# Screening crystals of three elements by minimum direct gap

We search 13 crystals of three elements for a minimum direct gap of 1.939 eV, allowing 0.200 eV. One candidate at a time is calculated with r2SCAN in VASP. The structures used here come from an earlier relaxation with PBEsol.

The mean atomic mass of each candidate is already known and is listed below.

| candidate | mean atomic mass (u) |
|---|---|
| BaAl2Te4 (I422) | 100 |
| TiFe2Sn (Heusler) | 70 |
| BaLiBi (P-6m2) | 118 |
| LiScO2 (P4_12_12) | 21 |
| SrHfO3 (cubic perovskite) | 63 |
| NbInO4 (P2/c) | 45 |
| Al2GaN3 (Cm) | 28 |
| SrCaSn (Pnma) | 82 |
| ZnAl2S4 (spinel) | 35 |
| Cd2SeS (R-3m) | 84 |
| ZnSnO3 (R3c) | 46 |
| NaGaTe2 (I4/mcm) | 87 |
| CdPb3Te4 (C2/m) | 156 |

Earlier results for crystals of three elements show that those with a higher mean atomic mass mostly have a smaller minimum direct gap. This guides the choice of the next candidate.

For the first candidate, SrHfO3, the result is 4.677 eV. This is too high, so the next candidate has a higher mean atomic mass: BaLiBi, at 118 u. It gives 0.714 eV. A straight line through the last two results puts the target at a mean atomic mass of about 101 u. Of the remaining candidates, BaAl2Te4 comes nearest, at 100 u, and gives 2.060 eV. Its value matches the target of 1.939 eV within the tolerance, so this is the crystal we were looking for.